## The substitution energy across point defects in crystals that contain oxygen and the search for a target value

Among 13 point defects in crystals that contain oxygen, we look for a substitution energy of 3.01 eV, within 0.50 eV, and run r2SCAN+D3(BJ)-ATM in the unnamed plane-wave code on one candidate at a time. The table below lists the distance to the site's neighbours of every candidate from earlier calculations.

| candidate | crystal structure | defect | mean distance to neighbours (Å) |
|---|---|---|---|
| SrSiO3 | cubic perovskite | Sn-doped, cell of 40 atoms | 1.9948 |
| Mg3Nb6O11 | P-3m1 | W-doped, cell of 40 atoms | 2.0965 |
| Hf3TiO8 | P-43m | Nb-doped, cell of 48 atoms | 1.9675 |
| ScTaO4 | Pnc2 | Hf-doped, cell of 24 atoms | 2.0849 |
| LiNbO2 | P6_3/mmc | P-doped, cell of 32 atoms | 2.3138 |
| La2MgGeO6 | R-3 | Si-doped, cell of 40 atoms | 1.8052 |
| ScSbO4 | I-4 | Cd-doped, cell of 48 atoms | 2.1115 |
| BaRuO3 | P6_3/mmc | S-doped, cell of 30 atoms | 2.2668 |
| YTaO4 | P2/c | Sr-doped, cell of 24 atoms | 2.5002 |
| Sr3Ti2O7 | I4/mmm | Bi-doped, cell of 48 atoms | 2.1441 |
| In2Ge2O7 | C2/m | B-doped, cell of 33 atoms | 1.4841 |
| K3NaSe2O8 | P-3m1 | Nb-doped, cell of 42 atoms | 1.8437 |
| NbO | Pm-3m | C-doped, cell of 24 atoms | 2.0734 |

The choice follows a trend in earlier results for point defects in crystals that contain oxygen: a larger distance to the site's neighbours usually comes with a higher substitution energy.

1. Our first calculation, on Sr-doped YTaO4, returns 4.89 eV.
2. Since the value lies above the target, we choose a smaller distance to the site's neighbours and calculate S-doped BaRuO3 (2.2668 Å), which gives 3.07 eV.

The search therefore ends with this crystal after two runs.